We want to find the share of Li replaced by Na at which Li (bcc) has a lattice parameter a of 5.15 Å, within 0.05 Å. To find it, we use calculations with PET-MAD-S 1.6, carried out in UPET. Calculations are available only at the following settings: 0, 16.7, 66.7, 83.3 and 100 %.

We start at 66.7 % and obtain 5.69 Å. This is too high, and a single run does not show which way to go. So a second run is made at 0 %. It gives 4.95 Å. From a straight line through the two most recent results, the target lies at about 18 %. So the next run is at 16.7 %, the nearest available setting. It gives 5.14 Å. This is within the tolerance of the target, so the search ends here.